Search over biaxial strain in the (001) plane for the target maximum atomic spin moment of MnCoAs (P4/nmm)

For MnCoAs (P4/nmm), we vary the biaxial strain in the (001) plane and calculate the maximum atomic spin moment with PBEsol in VASP until it meets 2.97 μB, within 0.01 μB. We can run calculations only at -1, 0, +1 and +2 %.

Starting at 0 %, the calculation gives 2.99 μB. Too high, and with only one run the right direction is unclear, so we probe +2 %, which returns 3.09 μB. The result moves away from the target, so we reverse the direction and run at -1 %, obtaining 2.92 μB. Both neighbouring settings, -1 % and 0 %, miss the tolerance, although their results lie on either side of the target of 2.97 μB. Of the two, 0 % is closer, with 2.99 μB. A linear estimate puts the target at about -0.3 %.